Using G0W0@PBE in VASP 6.6.1, I went through 11 crystals of space group Cm that contain phosphorus one at a time to find one with a band gap of 1.82 eV, allowing 0.04 eV. The structures were not relaxed in these runs, as that had already been done with PBE.

The mean atomic mass of each candidate was already known and is listed below.

```
candidate    mean atomic mass (u)
InP2N3                         36
Ga5InP6                        54
Al2GaInAsP3                    51
Al3Ga2InP6                     43
Al5GaP6                        33
Ga4As3P                        67
Al3SbAsP                       51
AlGaInP3                       51
Ga2AsP                         61
Ga3SbAsP                       73
Ga3InP4                        56
```

I relied on a trend seen in earlier results for crystals of space group Cm that contain phosphorus: a higher mean atomic mass mostly came with a smaller band gap.

The search began with Al5GaP6, for which I got 2.63 eV. That was too high, so I took a crystal with a higher mean atomic mass next: Al2GaInAsP3, with a mean atomic mass of 51 u. It gave 1.78 eV. With this crystal inside the tolerance, the search was complete after two runs.